Finding the biaxial strain in the (0001) plane at which MgZnSe2 (P3m1) reaches a target density

This section seeks the biaxial strain in the (0001) plane that brings the density of MgZnSe2 (P3m1) to 4.20 g/cm³, within 0.01 g/cm³. The calculations are done with PBEsol in VASP. Within this work, runs are possible at -1.6, -0.8, 0, +0.8 and +1.6 % and at no other settings.

At 0 %, the first run yields 4.24 g/cm³. It is known that stretching a crystal usually lowers its density. With the present value too high, the next run therefore uses +0.8 %, which yields 4.20 g/cm³. The search is complete after two runs, since +0.8 % gives 4.20 g/cm³, which meets the target.